The task in this exercise is to find the biaxial strain in the (0001) plane that brings the minimum direct gap of GaBPN (P-6m2) to 0.601 eV, to within 0.006 eV, using r2SCAN+D3(BJ) as implemented in GPAW 26.7.0. Structural relaxation was not part of these runs: it had been done before with PBE+D3(BJ). Calculations are available only at the following settings: -2.4, -1.2, 0, +1.2 and +2.4 %.

At 0 %, the first result is 0.641 eV. This is too high. With one point we cannot tell which way to go, so a second run is made at +2.4 %. It gives 0.673 eV. Fitting a straight line to the last two results puts the target at roughly -3.0 %. Running at -2.4 %, the nearest setting, gives 0.585 eV. Drawing a straight line through the last two points gives an estimate of about -1.5 %. We run the nearest setting, -1.2 %, and get 0.616 eV. No setting meets the target of 0.601 eV. Its value falls between the results for -2.4 % and -1.2 %, which are neighbours, but both miss it. Of the two, -1.2 % comes closest at 0.616 eV, and linear interpolation places the target at about -1.8 %.